## Effect of biaxial strain in the (0001) plane on the density of K2GeF6 (P-3m1)

This section determines, by vdW-DF-cx calculations in SIESTA, the biaxial strain in the (0001) plane for which the density of K2GeF6 (P-3m1) is 3.211 g/cm³, within 0.009 g/cm³. The admissible settings for a run are limited to -1.2, 0, +1.2 and +2.4 %.

The initial run is made at 0 % and gives 3.338 g/cm³.

At this stage the result was too high. It is known that stretching a crystal usually lowers its density. Accordingly, the search moved to +1.2 %, where the calculated value was 3.274 g/cm³.

The straight line through the two most recent points crosses the target at about +2.4 %. A run at +2.4 %, the nearest available setting, gives 3.209 g/cm³.

As this is within the tolerance of the target value, no further runs were made. The search required three runs.